## A target minimum direct gap among sheets that contain selenium

Which of the 13 sheets that contain selenium has a minimum direct gap of 0.503 eV, within 0.040 eV, is found by calculating candidates in turn with PBE+D3(BJ) in the unnamed plane-wave code.

The table gives the mean nearest-neighbour distance of the candidates, taken from earlier calculations.

| candidate | form | mean nearest-neighbour distance (Å) |
|---|---|---|
| TiPtSnSe6 | 2 layers | 2.5470 |
| BiSbSe3 | turned 180°, Se over Bi | 2.8605 |
| PtSe2 | single layer | 2.5169 |
| MoSeS | single layer | 2.4421 |
| W3Se2S4 | 3 layers | 2.4345 |
| HfSe2 | 5 layers | 2.6711 |
| WMoSe3S | 2 layers | 2.4689 |
| MoTeSe | 4 layers | 2.5970 |
| W4SeS7 | single layer | 2.4199 |
| SnSe2 | 5 layers | 2.7298 |
| Ga3Te2Se | single layer | 2.5202 |
| W2Se3S | 2 layers | 2.4701 |
| Mo3Se5S | 2 layers | 2.4836 |

In earlier results for sheets that contain selenium, the mean nearest-neighbour distance and the minimum direct gap mostly move in opposite directions: a larger mean nearest-neighbour distance, a smaller minimum direct gap. This trend guides the search among the candidates.

The search begins with Mo3Se5S, which gives 1.343 eV. Too high, so a larger mean nearest-neighbour distance is chosen: SnSe2, at 2.7298 Å. Result: 0.839 eV. Since the value exceeds the target, we move to a larger mean nearest-neighbour distance and take BiSbSe3, whose mean nearest-neighbour distance is 2.8605 Å. The result is 0.482 eV. This crystal meets the target 0.503 eV within the tolerance, so it is the one sought. The search ends after three runs.